Using MACE-MPA-0 in MACE, I vary the pressure until the minimum optical phonon frequency of K3Sb (Fm-3m) is 81 cm⁻¹ to within 1 cm⁻¹. I can only run the calculations at 0, 0.5, 1 and 1.5 GPa.

The first run, at 0 GPa, gives 65 cm⁻¹. My starting point was already at the end of the range, and the result there was too low. That leaves only one direction to go, so the next run was 1 GPa, which gave 81 cm⁻¹. Good enough: the result is within tolerance, and I made two runs in total.